For Mg4Zn3O7 (R3m), we look for the biaxial strain in the (0001) plane that gives a density of 5.018 g/cm³ within 0.005 g/cm³. The density is calculated with PBEsol, using VASP 6.6.1. Runs can be done at -0.5, 0, +0.5 and +1 %, and at no other setting.

At 0 %, the first run gives 5.053 g/cm³. The next run uses +1 % and gives 4.983 g/cm³. This choice follows from two facts: the value so far is too high, and stretching a crystal usually lowers its density. A straight line through the last two runs reaches the target at about +0.50 %. The nearest available setting is +0.5 %, and it gives 5.018 g/cm³. This result is within the tolerance, and the search ends after three runs.